### A target effective electron mass among crystals with the rock-salt structure

Let's search 9 crystals with the rock-salt structure for one whose effective electron mass comes to 0.27 mₑ, within 0.01 mₑ, calculating one candidate at a time with LDA in Elk. One thing to keep in mind is that the structures were relaxed beforehand with a different method, r2SCAN. Earlier calculations have the band gap for all the candidates, listed below.

| candidate | band gap (eV) |
|---|---|
| TlF | 1.877 |
| AgCl | 0.615 |
| NaBr | 3.837 |
| MgS | 2.572 |
| SrS | 2.297 |
| InF | 0.838 |
| CaSe | 1.903 |
| CsCl | 4.488 |
| AgBr | 0.381 |

Going by earlier results for crystals with the rock-salt structure, those whose band gap is larger mostly have an effective electron mass that is larger. That steers the next pick. First up is NaBr, at 0.30 mₑ. The result exceeds the target, and the search turns to a smaller band gap. The choice is MgS, at 2.572 eV, which yields 0.34 mₑ. Here the rule of thumb fails, since MgS ends up further from the target, so something besides the band gap plays a part. Since the result is too high, TlF is chosen next for its smaller band gap (1.877 eV). Its calculation yields 0.27 mₑ. Here we have it: this crystal is the one we wanted.